## Selecting from crystals that contain selenium a crystal of given minimum direct gap

This section follows a search among 8 crystals that contain selenium for a minimum direct gap of 2.587 eV, within 0.200 eV, in which the candidates are calculated one at a time with mTASK in VASP 6.6.1. It should be said that the structures were not relaxed in these calculations but had been relaxed beforehand with PBEsol.

The table below lists the mean atomic mass, already known, for each of the candidates.

```
candidate	structure	mean atomic mass (u)
MgCdTeSe	P3m1	85.8
LaNbSe4	C2/c	91.3
ZnSe	P6_3/mmc	72.2
K6SeS2	I4/mmm	42.0
Na6SeS2	I4/mmm	31.2
BaSe3	P-42_1m	93.6
Li6SeS2	I4/mmm	20.5
ZnCdTeSe	P3m1	96.1
```

Earlier results for crystals that contain selenium show that those with a higher mean atomic mass mostly have a smaller minimum direct gap. This guides the choice among the candidates.

Taking K6SeS2 as the first candidate, we obtain a minimum direct gap of 6.537 eV.

To bring the result down, a crystal with a higher mean atomic mass is chosen, namely BaSe3 at 93.6 u, and it yields 1.924 eV.

A straight line through the last two results puts the target at a mean atomic mass of about 86.2 u. Of the candidates left, MgCdTeSe comes nearest, with 85.8 u, and it gives 2.491 eV.

This is the crystal that was sought, and the search ends here.